Goal: a density of 6.64 g/cm³ for WSnO5 (Pm), within 0.01 g/cm³, by adjusting the strain along [100] under uniaxial stress. Calculations: PBE, CP2K 2026.2. The only settings available for runs are -2.4, -1.2, 0, +1.2 and +2.4 %.

Starting at 0 %, I get 6.57 g/cm³. The result so far is too low. Since stretching a crystal usually lowers its density, I moved to -2.4 %, which gives 6.65 g/cm³. This lies within the tolerance, which ends the search after two runs.